### NaCrO2 (C2/m): finding the biaxial strain in the (001) plane that gives the wanted maximum atomic spin moment

I want to know at which biaxial strain in the (001) plane the maximum atomic spin moment of NaCrO2 (C2/m) reaches 2.31 μB, within 0.01 μB. I answer this with PBEsol calculations in Quantum ESPRESSO 7.5. The available runs cover -4.5, -3, -1.5 and 0 % and nothing in between.

The run at -4.5 % comes out at 2.19 μB. My first run used a setting at one end of the available range, and the value came out too low. That left only the settings on one side. I ran -3 % next, and it gave 2.24 μB. A linear estimate gives about -0.9 %. The nearest available setting is -1.5 %, and there the value is 2.27 μB. From a straight line through the last two runs I expect the target near +0.5 %, so I go to 0 %, the closest available. The result is 2.31 μB. This result meets the target within the tolerance, and four runs were enough.